Out of 14 films that contain aluminium, we want the one with an electron affinity of 2.6 eV within 0.1 eV. The electron affinity comes from r2SCAN+D3(BJ) calculations in VASP 6.6.1, done candidate by candidate. Keep in mind that the geometries were taken from an r2SCAN relaxation done beforehand.

Before starting, it helps to have the band gap of each candidate at hand. These values come from earlier calculations:

\begin{tabular}{lrrr}
\hline
candidate & crystal structure & film & band gap (eV) \\
\hline
Al4SbAs2P(11-20) & P3m1 & 10.2 Å & 1.40 \\
AlInSbP(11-20) & R3m & 4.3 Å & 1.96 \\
AlInP2(100) & P-4m2 & 18.0 Å & 1.38 \\
Ga3AlN4(010) & Cm & 7.9 Å & 2.33 \\
AlAs(110) & zinc blende & 14.1 Å & 1.22 \\
Al2InSb3(100) & Imm2 & 8.9 Å & 1.07 \\
Al2GaSb2As(100) & Imm2 & 4.3 Å & 1.81 \\
Al3GaIn2As3P3(010) & Cm & 18.2 Å & 1.45 \\
Al3SbPN(010) & Cm & 5.4 Å & 0.65 \\
NaAlSi(100) & P4/nmm & 12.3 Å & 0.17 \\
AlN(10-10) & wurtzite & 10.8 Å & 3.17 \\
AlGaSbAs(11-20) & R3m & 8.3 Å & 1.13 \\
Al5SbAs3P(010) & Cm & 6.1 Å & 0.48 \\
AlGa2As3(11-20) & P3m1 & 10.0 Å & 1.09 \\
\hline
\end{tabular}

Earlier results tell us that for films that contain aluminium, the electron affinity is mostly smaller when the band gap is larger. That guides the choice here. The first candidate is AlInP2(100). Its electron affinity comes out as 4.2 eV. Too high. The next candidate is AlN(10-10), with a larger band gap of 3.17 eV, and it gives 2.6 eV. That is within the tolerance, so this is the crystal we were looking for.